We want the share of N replaced by C at which AlN (wurtzite) has a distance to the site's neighbours of 1.958 Å. A tolerance of 0.001 Å is allowed. The runs use PBEsol in the unnamed code. Runs are possible only at 0, 2.78, 4.17 and 6.25 %.

Starting at 2.78 % gives 1.955 Å.

This is too low. One run does not show which way to go. So a second run is made at 0 %. It gives 1.895 Å.

That moved away from the target. We turn around and try 4.17 %. The result is 1.958 Å.

Close enough. The search stops after three runs.